# Finding a target density in crystals of space group P1

Which of 13 crystals of space group P1 has a density of 4.453 g/cm³, within 0.300 g/cm³? We calculate the density one candidate at a time with PBE in VASP. The mean atomic mass of each candidate is already known:

```
candidate,mean atomic mass (u)
BaAg2F6,51.9
Ca4B3,27.5
GaInBN3,39.6
PdW2Si5,76.8
Be3TeF4,28.8
Mg3Cd2S5,45.8
Be,9.0
Al2Ga2TlB5Sb10,83.5
Mg5SnN2,33.5
OsH2,64.1
Sc2BF2,27.7
BaH,69.2
ZnBe3Se,34.3
```

Earlier results show a trend for crystals of space group P1. A higher mean atomic mass usually comes with a higher density. We choose candidates with this in mind. First candidate: Mg5SnN2, with 3.148 g/cm³. Too low. Next is Mg3Cd2S5, whose mean atomic mass is higher, at 45.8 u. The result is 3.968 g/cm³. From the last two results, a straight line gives about 53.1 u for the mean atomic mass. We take BaAg2F6 (51.9 u) and get 4.676 g/cm³. That is the crystal we were after. The search ends.